We look for the strain along [1-100] under uniaxial stress that brings the mean nearest-neighbour distance of LaCo5 (P6/mmm) to 2.5251 Å, with a tolerance of 0.0005 Å, using PET-OMat-S calculations in UPET 0.3.1. The runs are restricted to -1.5, -1, -0.5 and 0 %, and no other settings can be used.

A first run at -1.5 % yields 2.5220 Å. At this stage the value is too low. We know that stretching a crystal usually moves its atoms apart, so we move to -1 % and obtain 2.5249 Å. The target of 2.5251 Å is met within the tolerance, and the search ends here.